At which shear strain between [100] and [001] does the mean nearest-neighbour distance of W2MoSi6 (C222) reach 2.5486 Å, within 0.0020 Å? We answer this with PET-OMAD-S calculations in UPET 0.3.1. The search is limited to 0, +2.25, +4.5 and +6.75 %. Runs at other settings are not possible.

We start at 0 %. The result is 2.5562 Å.
After a first run at the end of the range that came out too high, only one direction is left. +4.5 % gives 2.5326 Å.
A linear estimate from the last two runs points to about +1.4 %. We run the nearest setting, +2.25 %, and get 2.5476 Å.
The result meets the tolerance. We stop here.